At which share of N replaced by As does the lattice parameter a of BN (zinc blende) reach 3.9761 Å, within 0.0600 Å? We answer this with HSE06 calculations in VASP 6.6.1. You can only run the calculation at the following settings: 0, 25, 50, 75 and 100 %.

Our first run is at 100 %. The result is 4.7702 Å. Our first run sat at the end of the range of settings, and its value came out too high. Only settings on one side remain, so we try 75 % next, which gives 4.4981 Å. A linear estimate based on the last two runs points to about 27 %. We take the nearest available setting, 25 %, which gives 3.9382 Å. That is close enough to the target of 3.9761 Å, and we stop after three runs.